## A crystal with a set minimum direct gap among crystals of the CsCl type

Goal: among 9 crystals of the CsCl type, one with a minimum direct gap of 2.58 eV, within 0.10 eV. Candidates run one by one with HSE06@PBE in GPAW. The input structures are r2SCAN relaxed structures.

Candidates and their known mean atomic mass:

```
candidate  mean atomic mass (u)
RbI                      106.18
KI                        83.00
CsBr                     106.41
CsAu                     164.94
KBr                       59.50
CsI                      129.91
TlI                      165.64
RbBr                      82.69
CsCl                      84.18
```

Earlier results for crystals of the CsCl type show that those with a higher mean atomic mass mostly have a smaller minimum direct gap. This guides the choice.

1. Start with CsI. Its minimum direct gap is 4.78 eV.
2. This is too high, so a crystal with a higher mean atomic mass is taken next: TlI, whose mean atomic mass is 165.64 u. It gives 2.56 eV.

It is within tolerance, so this is the crystal sought.